Which share of In replaced by Ga gives the target lattice parameter a for In4Te2SeS (Cm)

The target was a lattice parameter a of 17.5533 Å for In4Te2SeS (Cm), with a tolerance of 0.0700 Å, and the setting to find was the share of In replaced by Ga. All runs used MACE-MPA-0+D3(BJ) in MACE. The set of settings open to calculation was 0, 25, 50, 75 and 100 %, and nothing else.

I started at 75 %, which gave 16.8096 Å.

Too low, and one point was not enough to know the direction. A second run at 100 % gave 16.2747 Å.

A straight line through the last two runs reached the target at about 40 %. The nearest available setting was 50 %, which gave 16.9518 Å.

The last two runs, joined by a straight line, pointed to about 6 %. The closest setting I could use was 0 %, and it gave 17.5817 Å.

The result was within the tolerance, which ended the search after four runs.